### Dependence of the density of states near the Fermi level of Ga2SbP (R3m) on share of Ga replaced by Cd

The aim was to find the share of Ga replaced by Cd for which the density of states near the Fermi level of Ga2SbP (R3m) equals 0.06 states/eV per atom within 0.01 states/eV per atom. All runs used LDA in CP2K. Calculations are available only at the following settings: 0, 7.14, 12.5 and 25 %.

The first setting, 12.5 %, gives a value of 0.15 states/eV per atom.

This is too high, and since the direction of change is not yet known, a second run was made at 7.14 %. It gives 0.13 states/eV per atom.

The previous change moved the value toward the target without reaching it. Proceeding further, to 0 %, yields 0.06 states/eV per atom.

The result is within the tolerance, so no further runs were required.